### Picking one of the crystals that contain bismuth by its effective electron mass

We want to find, among 10 crystals that contain bismuth, one with an effective electron mass of 0.37 mₑ, give or take 0.03 mₑ. I calculate the effective electron mass with r2SCAN+rVV10 in VASP for one candidate after the other. For reference, these are the minimum direct gaps of the candidates, known from earlier calculations:

\begin{tabular}{lr}
\hline
candidate & minimum direct gap (eV) \\
\hline
BiSBr (Pnma) & 2.331 \\
BiBr3 (P-31m) & 2.935 \\
Cd3Bi2S2Cl8 (C2/m) & 3.071 \\
ScBiO3 (R3c) & 3.570 \\
NbBiC2 (R3m) & 1.353 \\
GeSnBi4Te8 (C2/m) & 0.751 \\
GeBi3SbS7 (P3m1) & 0.809 \\
NbSn2BiO6 (R3) & 2.573 \\
BiSbSe3 (R3m) & 0.356 \\
Mg3Bi2S2Cl8 (C2/m) & 2.331 \\
\hline
\end{tabular}

In earlier results for crystals that contain bismuth, the ones with a larger minimum direct gap were mostly also the ones with a larger effective electron mass, and that guided the order of the search.

1. Starting with NbSn2BiO6, the result was 1.06 mₑ.
2. Since the result is above the target, I moved to a smaller minimum direct gap and took BiSbSe3 (0.356 eV), which gave 0.14 mₑ.
3. Drawing a straight line through the last two results, the target should lie near a minimum direct gap of 0.910 eV. The closest remaining candidate is GeBi3SbS7 (0.809 eV), which gave 0.25 mₑ.
4. A linear estimate from the last two results points to a minimum direct gap of about 1.303 eV. I took NbBiC2, the nearest of those left with 1.353 eV, and got 0.41 mₑ.

The short version is that the search found nothing. Its guiding rule and the values we have so far point to a minimum direct gap between 0.809 eV and 1.353 eV for the crystal we are after. Among the candidates still untried, none has a value in that interval. Of everything we computed, NbBiC2 was nearest, at 0.41 mₑ.